At which biaxial strain in the (0001) plane does GaInN2 (P3m1) have a phonon-limited hole mobility at 300 K in the strained plane of 53.2 cm²/(V s), to within 0.5 cm²/(V s)? We address this with PBEsol calculations in Quantum ESPRESSO. For the mobility, the bands were fitted to HSE06 in VASP, and the electron–phonon couplings come from a GGA in Quantum ESPRESSO. Calculations could be carried out at -1.2, 0, +1.2 and +2.4 % and at no other settings.

Run one is at -1.2 %, with a result of 56.1 cm²/(V s).
Since the first setting lies at one end of the range, a result that is too high leaves only one side open. The search moves to 0 %. This run gives 55.8 cm²/(V s).
The last step went the right way but not far enough. The next run is at +1.2 %, further on. It gives 53.2 cm²/(V s).
The result falls within the tolerance. In total, the search took three runs.